We search 9 crystals of space group Pm that contain selenium for a formation energy of -0.229 eV/atom, within 0.020 eV/atom, running SevenNet-0 in SevenNet 0.13.0 for one candidate at a time.

The candidates and their mean nearest-neighbour distance, as found in earlier calculations, are these:

```
candidate      mean nearest-neighbour distance (Å)
Hg4Se3S                                      2.657
Zn2Hg2Te3Se                                  2.647
CuPb3Te2Se2                                  2.781
Cd4Hg4SeS7                                   2.592
Sc2BiSbTe4Se2                                2.825
BiSb3Te4Se2                                  2.935
Cd4Se3S                                      2.632
Zn4Se3S                                      2.427
Mg4Se3S                                      2.537
```

We choose candidates with one rule in mind: in earlier results for crystals of space group Pm that contain selenium, those with a larger mean nearest-neighbour distance mostly had a higher formation energy. Candidate one: CuPb3Te2Se2. Result: -0.339 eV/atom. That's too low, so next is a crystal with a larger mean nearest-neighbour distance: Sc2BiSbTe4Se2, at 2.825 Å. It gives -0.762 eV/atom. Contrary to the rule of thumb, Sc2BiSbTe4Se2 takes us further from the target. The mean nearest-neighbour distance is clearly not the only factor, and we continue. Because the result is too low, BiSb3Te4Se2 is calculated next. Its mean nearest-neighbour distance of 2.935 Å is larger, and it yields -0.219 eV/atom. That matches the target within the tolerance. This crystal is the one we were looking for.